The question is at which strain along [001] under uniaxial stress the density of Mg2SiGeO6 (Cc) reaches 3.85 g/cm³, within 0.01 g/cm³. This is answered by calculations with r2SCAN in VASP. Only a fixed set of settings can be used for the runs, namely -2.4, -1.2, 0, +1.2 and +2.4 %.

The initial run was done at -1.2 % and yields 3.91 g/cm³. The value so far is too high. Since stretching a crystal usually lowers its density, the next run uses +1.2 %, which gives 3.86 g/cm³. The result is close enough to the target of 3.85 g/cm³, and two runs were needed in total.